**Screening crystals that contain tin for a target band gap**

We are given 17 crystals that contain tin and wish to find one whose band gap lies within 0.1 eV of 2.6 eV. The band gap is computed for a single candidate at a time, with PBEsol in Quantum ESPRESSO. All geometries were taken from earlier relaxations with PBE. The mean atomic mass of each candidate is already known and is given in the table below.

| candidate | mean atomic mass (u) |
|---|---|
| Ba2SnO4 (I4/mmm) | 65.34 |
| Si3SnO8 (C2/m) | 27.58 |
| HfSi2SnO8 (I-4m2) | 40.11 |
| Mn2FeSnC (P4/mmm) | 59.29 |
| Ba2SnPbO6 (P4/mmm) | 69.66 |
| ZnGeSn2O4 (Cm) | 54.93 |
| SiSn (CsCl type) | 73.40 |
| CoCu5Sn2 (Pmm2) | 76.76 |
| Pt3Sn (Cu3Au type) | 175.99 |
| WSnO5 (I4mm) | 54.65 |
| Ba2TiSnO6 (Pmm2) | 53.72 |
| HfSnO4 (Cmmm) | 60.20 |
| BaSn2PbO6 (Amm2) | 67.79 |
| Sn5Te2SeS2 (I4mm) | 99.18 |
| MgMnNi4Sn2 (P4/mmm) | 68.93 |
| HfSi2SnO8 (P-4) | 40.11 |
| GeSnC2 (R3m) | 53.84 |

Among crystals that contain tin, a higher mean atomic mass has mostly gone with a smaller band gap in earlier results, and this guides which candidate to try.

The first candidate is GeSnC2, whose band gap comes out at 1.2 eV. Since the value is too low, we choose Si3SnO8, with a lower mean atomic mass of 27.58 u, and obtain 3.0 eV. Since the value is too high, we choose HfSi2SnO8 (I-4m2), with a higher mean atomic mass of 40.11 u, and obtain 2.6 eV. So this is the crystal we were seeking, and no further candidates need be examined.